## Locating the biaxial strain in the (110) plane at which SrLaGaO4 (I4mm) attains a given minimum direct gap

A series of HSE06@PBE calculations in GPAW 26.7.0 was undertaken to establish the biaxial strain in the (110) plane at which the minimum direct gap of SrLaGaO4 (I4mm) lies within 0.005 eV of 5.376 eV. The geometries were not relaxed in the present calculations. They had been relaxed earlier with PBEsol. The available settings are limited to 0, +0.5, +1 and +1.5 %, and calculations at intermediate values are not possible.

The initial run was made at +0.5 % and produced 5.434 eV. The result lies above the target. Since one run alone does not indicate the direction of change, a further calculation was performed at +1.5 %. It gave 5.373 eV. This value agrees with the target of 5.376 eV within the tolerance, and the search ends here. An interpolation between the runs indicates that a value of exactly 5.376 eV corresponds to roughly +1.451 %.